We ask which of 14 crystals that contain zirconium has a band gap of 3.500 eV, within 0.100 eV, and calculate the band gap one candidate at a time with revPBE in GPAW. The crystal structures stem from an earlier PBE relaxation. The following table lists the mean atomic mass, known beforehand for every candidate.

```
candidate   structure  mean atomic mass (u)
BaCaZr2O6      P4/mmm                 45.59
ZrTiSi3Ge          C2                 49.33
NaYZr2O6         Amm2                 39.03
ZrHfPb2O6         R3m                 78.01
Zr2Rh2BiSb        R3m                119.83
Zr2TiSnO8       I-4m2                 39.75
ZrHfMo4N6          R3                 61.46
Ba2SrZr3O9       Amm2                 52.00
Zr3HfSe8        P-4m2                 90.33
Zr2TiAl          R-3m                 64.32
ZrHfN2         P4/mmm                 74.43
ZrTiO4           Cmmm                 33.85
Zr2Si4Ge5C       P3m1                 55.83
ZrHfGe2          Pmmn                103.74
```

Earlier work on crystals that contain zirconium shows the band gap mostly falling as the mean atomic mass rises, so candidates with a higher mean atomic mass are expected to have a smaller band gap. We begin with NaYZr2O6, which gives 3.637 eV. Since the value lies above the target, we choose a higher mean atomic mass and calculate Zr2TiSnO8 (39.75 u), which gives 3.433 eV. This crystal meets 3.500 eV, and the search concludes.